This search covers 13 crystals that contain oxygen and looks for a density of 7.17 g/cm³ within 0.20 g/cm³, using SevenNet-l3i5 as implemented in SevenNet for one candidate after another. Below is the mean atomic mass of each candidate, known before the search starts.

<table>
<tr><th>candidate</th><th>mean atomic mass (u)</th></tr>
<tr><td>AlGaO3 (R3c)</td><td>28.9</td></tr>
<tr><td>Bi4AsBrO4 (C2/m)</td><td>105.5</td></tr>
<tr><td>Al2PbB2O7 (R32)</td><td>32.9</td></tr>
<tr><td>Cd2GeSnO6 (R3)</td><td>51.2</td></tr>
<tr><td>LiHf2AlO6 (Pmm2)</td><td>48.7</td></tr>
<tr><td>KScZr2O6 (Amm2)</td><td>36.2</td></tr>
<tr><td>ZnPtO3 (Cmcm)</td><td>61.7</td></tr>
<tr><td>TiNb3O8 (C2/m)</td><td>37.9</td></tr>
<tr><td>HfTiO4 (P2/c)</td><td>48.4</td></tr>
<tr><td>MgSiO3 (R-3)</td><td>20.1</td></tr>
<tr><td>HfNiO3 (R-3)</td><td>57.0</td></tr>
<tr><td>Ca2RuO4 (I4/mmm)</td><td>35.0</td></tr>
<tr><td>HfSi2GeO8 (I-4m2)</td><td>36.3</td></tr>
</table>

Among crystals that contain oxygen, a higher mean atomic mass mostly goes with a higher density, according to earlier results. This tells us where to look first.

We begin with HfTiO4 and obtain 6.20 g/cm³. To bring the value up we choose a higher mean atomic mass: HfNiO3 has 57.0 u and gives 8.27 g/cm³. The linear estimate says a mean atomic mass of about 52.4 u. We pick Cd2GeSnO6, whose mean atomic mass of 51.2 u is the closest available, and obtain 7.15 g/cm³. This is within the tolerance, so the search ends with this crystal after three runs.